Here we look for a crystal with a band gap of 3.556 eV, within 0.100 eV, among 10 crystals of three elements. One candidate at a time is calculated with HSE12 using VASP 6.6.1. For the geometry, the structures were taken as relaxed earlier with HSE06. The following table shows the mean atomic mass of each candidate, known in advance.

```
candidate,mean atomic mass (u)
TaNO (P2_1/c),70.32
Ge2Bi2Se5 (Cm),106.45
CdSiAs2 (I-42d),72.58
Ge2Bi2Te5 (Cm),133.47
Mn2As2O7 (C2/m),33.79
BaMgF4 (Cmc2_1),39.60
SrAs2S6 (P-31m),47.76
AlCuSe2 (I-42d),62.12
CuInS2 (I-42d),60.62
Ga2TeSe2 (P1),85.00
```

Among crystals of three elements, those with a higher mean atomic mass have mostly shown a smaller band gap in earlier results. That rule guides the choice here.

First on the list is SrAs2S6, which gives a band gap of 1.433 eV. That falls short, so the next candidate is Mn2As2O7, with a lower mean atomic mass of 33.79 u. Its result is 3.509 eV. Here we have found the crystal we wanted, after two runs.